We look for the biaxial strain in the (100) plane that gives B4AsN3 (Pmm2) a density of 4.246 g/cm³, within 0.004 g/cm³, using MACE-MPA-0 calculations in MACE. The available runs cover -0.5, 0, +0.5 and +1 % and nothing in between.

At 0 %, the first calculation yields 4.302 g/cm³. It is known that stretching a crystal usually lowers its density. With the current value too high, the search moves to +1 % and obtains 4.244 g/cm³. This lies close enough to the target to end the search. Exactly 4.246 g/cm³ would lie at about +0.966 %, judging by interpolation between the runs.